At what biaxial strain in the (0001) plane does the mean nearest-neighbour distance of Nb2V2WC5 (R-3m) come to 2.127 Å, within a tolerance of 0.002 Å? Calculations with PBEsol in VASP are used to find out. Calculations for this entry are available only at -2, -1, 0, +1 and +2 %.

At 0 %, the starting point, the calculation yields 2.137 Å. The value so far is too high, and since stretching a crystal usually moves its atoms apart, the next setting to try is -2 %, which gives 2.116 Å. Taking a straight line through the previous two runs, the target falls at about -1.0 %, and the closest setting that can be used, -1 %, produces 2.126 Å. This result lies within the tolerance, and the search ends.